Objective: identify which of 12 films that contain aluminium has an ionisation energy of 4.871 eV, within 0.060 eV. The ionisation energy is calculated for one candidate at a time with PBEsol in Quantum ESPRESSO.

For each candidate, the band gap from earlier calculations is as follows.

| candidate | crystal structure | film | band gap (eV) |
|---|---|---|---|
| Li4TaAlO6(010) | Amm2 | 10.3 Å | 3.3 |
| Al2AsP(11-20) | R3m | 7.9 Å | 1.2 |
| Al2B3P5(010) | Cm | 6.8 Å | 0.7 |
| Sc4AlN5(110) | I4/m | 19.6 Å | 0.4 |
| Al3SbAs2(010) | Imm2 | 12.4 Å | 0.5 |
| AlGaPN(010) | Cm | 5.2 Å | 1.2 |
| AlIn2As3(100) | I-4m2 | 8.4 Å | 1.0 |
| Sc3AlInN5(010) | Imm2 | 4.5 Å | 1.1 |
| Al2GaSbAs2(11-20) | P3m1 | 4.1 Å | 1.6 |
| AlCuSe2(110) | I-42d | 7.9 Å | 1.3 |
| AlBN2(11-20) | R3m | 8.5 Å | 2.4 |
| TaAlO4(100) | C2/m | 11.6 Å | 3.9 |

Selection rule, valid for films that contain aluminium: a larger band gap mostly indicates a higher ionisation energy, according to earlier results.

The first candidate is AlCuSe2(110). Its ionisation energy is 5.372 eV.

Since the value exceeds the target, the search moves to a smaller band gap. Al2B3P5(010), at 0.7 eV, gives 5.490 eV.

The value for Al2B3P5(010) deviates from the trend expected from its band gap. Factors other than band gap evidently contribute. The search goes on. To lower the result, Sc4AlN5(110) is chosen, whose band gap is smaller (0.4 eV). Its value is 3.518 eV.

From a linear estimate, the target corresponds to a band gap near 0.6 eV. Al3SbAs2(010), with 0.5 eV, is the nearest remaining choice and gives 4.865 eV.

The value lies within the tolerance around the target of 4.871 eV, so this crystal is the one sought.